**Identification of a crystal with a given formation energy among crystals of space group R3**

Among 11 crystals of space group R3, we seek a crystal whose formation energy equals −1.784 eV/atom to within 0.080 eV/atom. Candidates are calculated one after the other with PBEsol, using VASP.

The volume per atom of each candidate is known from earlier calculations and is listed in the following table.

| candidate | volume per atom (Å³) |
|---|---|
| TiCuSn2O6 | 11.9 |
| Pd4Bi4Te3Se | 23.9 |
| HfCdCuSnO6 | 12.0 |
| LaScIn2O6 | 13.3 |
| Mg5CdO6 | 12.5 |
| Ti2MnNiO6 | 10.1 |
| Ta3MoSe6 | 19.8 |
| Cd2Ge2N3Cl3 | 16.5 |
| MgTiIn2S6 | 20.3 |
| NaFeBi2O6 | 13.5 |
| TiV2RuO6 | 9.9 |

For crystals of space group R3, previous calculations indicate that the formation energy is mostly higher where the volume per atom is larger. The candidates are selected on this basis.

The first calculation, for MgTiIn2S6, yields a formation energy of −0.929 eV/atom. This is too high, so a crystal with a smaller volume per atom is taken next: Cd2Ge2N3Cl3, with a volume per atom of 16.5 Å³. It gives −0.254 eV/atom. The result for Cd2Ge2N3Cl3 moved away from the target, contrary to the rule of thumb, so the volume per atom alone does not determine the outcome. The search continues. Being above the target, the result points to a crystal with a smaller volume per atom. For TiV2RuO6, with 9.9 Å³, the calculation gives −2.197 eV/atom. A straight line through the last two results places the target at a volume per atom of about 11.3 Å³. Of the remaining candidates, TiCuSn2O6 comes nearest (11.9 Å³), and it gives −1.735 eV/atom. The crystal sought has thereby been found, after four runs in total.